We search 14 films that contain selenium for a minimum direct gap of 3.12 eV, within 0.08 eV. Each candidate is calculated in turn with PBE in the unnamed code.

Earlier calculations provide the mean nearest-neighbour distance for each candidate, as listed in the table.

```
candidate	crystal structure	film	mean nearest-neighbour distance (Å)
ZnCdSe2(11-20)	R3m	12.6 Å	2.503
Zn2SeS(11-20)	P3m1	4.0 Å	2.314
Sc4Se2SO3(100)	C2	4.4 Å	2.170
SnPbSe2(11-20)	R-3m	13.0 Å	2.836
Cd5Se2S3(010)	Cm	8.5 Å	2.534
PbSeO3(001)	P2_1/m	19.2 Å	1.884
Cd5Se4S(100)	Imm2	6.5 Å	2.588
HfSe2(001)	P2_1/c	6.6 Å	2.547
Mg2Zn3SnSe3S3(10-10)	P31m	18.1 Å	2.447
BiSbSe3(100)	Pnma	5.8 Å	2.709
InAgSe2(110)	I-42d	13.1 Å	2.610
Pb4SeS3(11-20)	R-3m	8.6 Å	2.774
Zn2Cd2Te3Se(11-20)	R3m	8.9 Å	2.638
Pb5Se3S2(110)	C2/m	12.3 Å	2.848
```

In earlier results for films that contain selenium, the mean nearest-neighbour distance and the minimum direct gap mostly move in opposite directions. A larger mean nearest-neighbour distance thus points to a smaller minimum direct gap. This guides the choice.

First comes Zn2SeS(11-20). Its result is 2.76 eV. This lies below the target. We therefore try Sc4Se2SO3(100), whose mean nearest-neighbour distance is smaller, at 2.170 Å. Its result is 1.77 eV. This result goes the wrong way. By the rule of thumb, Sc4Se2SO3(100) should have come closer. Clearly the mean nearest-neighbour distance is not the only factor. The search continues. Since the result is too low, PbSeO3(001) comes next. Its mean nearest-neighbour distance of 1.884 Å is smaller. The calculation gives 3.09 eV. This is the crystal that was sought.